Objective: a volume per atom of 8.200 Å³ ± 0.010 Å³ for SiO2 (rutile), reached by adjusting the strain along [110] under uniaxial stress. Method: MACE-MPA-0, run in MACE. The available settings are limited to -1.2, 0, +1.2 and +2.4 %, and no runs are possible in between.

Run 1 at 0 %: 8.122 Å³. The result so far is too low, and stretching a crystal usually gives it more volume. On that basis the search continues with +2.4 %, which returns 8.282 Å³. The last two runs, joined by a straight line, point to roughly +1.2 %. Run at +1.2 %: 8.200 Å³. This agrees with the target within tolerance, which ends the search.